**Searching among crystals of space group Pm-3m that contain carbon for a chosen elastic constant C12**

Which of 9 crystals of space group Pm-3m that contain carbon has an elastic constant C12 of 66.1 GPa, within 4.0 GPa? To answer this, PET-OMat-S calculations are run in UPET on one candidate after another.

For each candidate, the mean nearest-neighbour distance is already known from earlier calculations. These values are listed below.

| candidate | mean nearest-neighbour distance (Å) |
|---|---|
| HfCo3C | 2.0734 |
| AlFe3C | 2.0221 |
| Fe3SnC | 2.0703 |
| Sc3GaC | 2.4278 |
| Gd3SbC | 2.6725 |
| Ca3SeC | 2.6799 |
| Co4C | 2.0110 |
| Mn4C | 2.0450 |
| V4C3N | 2.0763 |

Earlier results for crystals of space group Pm-3m that contain carbon indicate that a larger mean nearest-neighbour distance mostly goes together with a lower elastic constant C12. The choice of candidates was based on this.

1. As a starting point, Ca3SeC is calculated, giving an elastic constant C12 of 12.0 GPa.
2. This is too low, so a crystal with a smaller mean nearest-neighbour distance is tried next: Sc3GaC, whose mean nearest-neighbour distance is 2.4278 Å. It gives 38.2 GPa.
3. Since the result lies below the target, the next candidate should have a smaller mean nearest-neighbour distance. This is V4C3N, with 2.0763 Å, and its calculation gives 129.5 GPa.

At this point the search comes to an end without a match. Taken together, the results so far and the rule that guided the search place the wanted crystal at a mean nearest-neighbour distance between 2.0763 Å and 2.4278 Å, yet none of the candidates not yet tried falls in that interval. The closest result was that of Sc3GaC, at 38.2 GPa.